**Setting the band gap of HfO2 (P2_1/c) with the biaxial strain in the (001) plane: a worked example**

Which biaxial strain in the (001) plane gives HfO2 (P2_1/c) a band gap of 4.16 eV? We accept any result within 0.01 eV. To find out, we run vdW-DF-cx calculations in SIESTA. All structures had been relaxed in advance. That relaxation used r2SCAN, a different method. Keep in mind that only a few settings are available. They are -2.25, -1.5, -0.75 and 0 %.

Let us start with 0 %. The result is 4.00 eV. A result that is too low at the outermost setting leaves only one direction open. The subsequent run therefore used -0.75 %, for which the value was 4.03 eV. The result got closer to the target. It still has not reached it. We go on to -2.25 % and get 4.15 eV. This is within the tolerance. So the search stops here.